The target is a volume per atom of 30.176 Å³ within 0.600 Å³. Candidates are 8 crystals of space group Fm-3m that contain lead, calculated successively with PBEsol in SIESTA. Known values of mean atomic mass for all candidates are given below.

```
candidate  mean atomic mass (u)
Cs2PbClF6                    62
GaPb3                       173
TlPb3                       206
Na2PbClF6                    40
SrHf2PbO6                    75
Li3Pb                        57
InPb3                       184
BaGe2PbO6                    59
```

For crystals of space group Fm-3m that contain lead, earlier results link a higher mean atomic mass mostly to a larger volume per atom. This guides the selection.

1. Cs2PbClF6 is tried first, with a volume per atom of 22.011 Å³.
2. The result falls short of the target. Next is GaPb3, with a higher mean atomic mass of 173 u, which yields 28.314 Å³.
3. From a straight line through the last two points, the target lies at a mean atomic mass near 206 u. We calculate TlPb3 (206 u) and obtain 30.504 Å³.

With this result, the crystal matching 30.176 Å³ is found.